**Identification among crystals that contain oxygen of a crystal with a given volume per atom**

The aim is to identify, among 13 crystals that contain oxygen, one whose volume per atom equals 9.876 Å³ within 0.300 Å³. Each candidate is calculated separately in GPAW using PBE.

The table below gives the known mean atomic mass for every candidate.

| candidate | structure | mean atomic mass (u) |
|---|---|---|
| CdSi2SnO7 | C2 | 36.3 |
| TiFeO3 | R3c | 30.3 |
| Zr2HfGeO8 | Imm2 | 46.8 |
| CrFeO3 | R32 | 31.2 |
| La2LuAlO6 | P4/mmm | 57.6 |
| CaGeO3 | Pnma | 32.1 |
| BaSrCu2O4 | Amm2 | 52.0 |
| BiSbO4 | P-4m2 | 65.8 |
| Zr2HfMoO8 | P-4m2 | 48.7 |
| Zn4TeSeO2 | P-42m | 62.5 |
| ScGaO3 | P6_3/mmc | 32.5 |
| Ba2HfO4 | I4/mmm | 73.9 |
| Cd2SnO4 | Imma | 58.2 |

Earlier results for crystals that contain oxygen show that those with a higher mean atomic mass mostly have a larger volume per atom. This trend guides the choice of the next candidate. For the first candidate, Zr2HfGeO8, the calculation yields 12.151 Å³. Too high, so ScGaO3 is tried next, with a lower mean atomic mass of 32.5 u. Its result is 11.514 Å³. That is too high, so the next candidate has a lower mean atomic mass: CrFeO3, at 31.2 u. It gives 9.978 Å³. This is close enough to the target of 9.876 Å³, and the search concludes with this crystal after three runs.